Among 12 crystals that contain zinc, the one with a minimum direct gap of 1.778 eV, within 0.070 eV, is sought. The minimum direct gap is calculated for one candidate at a time with r2SCAN+D3(BJ) in VASP 6.6.1. Structural relaxation was carried out with r2SCAN before the calculations reported here. The candidates are listed below together with their mean atomic masses, which are known in advance.

\begin{tabular}{lrr}
\hline
candidate & structure & mean atomic mass (u) \\
\hline
Zn2GaAgSe4 & I-42m & 78.0 \\
MgZn2Se3 & P-3m1 & 65.3 \\
MgZn3O4 & Cm & 35.6 \\
SrZnO2 & Cmcm & 46.2 \\
MgZn2S3 & P-3m1 & 41.9 \\
Zn5PbTe6 & P3m1 & 108.3 \\
Mg2Zn2Te3S & Pmm2 & 74.3 \\
Zn6TeSe3S2 & P3m1 & 68.4 \\
Zn3CdO4 & Pmm2 & 46.6 \\
ZnHgSeS & R3m & 94.3 \\
Zn3HgSe2S2 & Pmm2 & 77.3 \\
MgZnO2 & Cm & 30.4 \\
\hline
\end{tabular}

Earlier results for crystals that contain zinc show that those with a higher mean atomic mass mostly have a smaller minimum direct gap. This was used to guide the choice of candidates.

The first candidate is Zn5PbTe6, for which a minimum direct gap of 1.404 eV is obtained. With the result below the target, ZnHgSeS is selected next for its lower mean atomic mass of 94.3 u. This yields 0.219 eV. The result for ZnHgSeS departs from the target despite the rule of thumb. Since the mean atomic mass is evidently not all that matters, the search is continued with the remaining candidates. Since the value is too low, the search moves to a lower mean atomic mass. For MgZn2S3, with 41.9 u, 1.657 eV is obtained. Assuming a linear relation between the last two points, the target corresponds to a mean atomic mass of roughly 37.5 u. Among the candidates left, MgZn3O4 is closest at 35.6 u, and it yields 1.810 eV. This crystal is thus the one sought, and no further candidates were calculated. In total, four runs were made.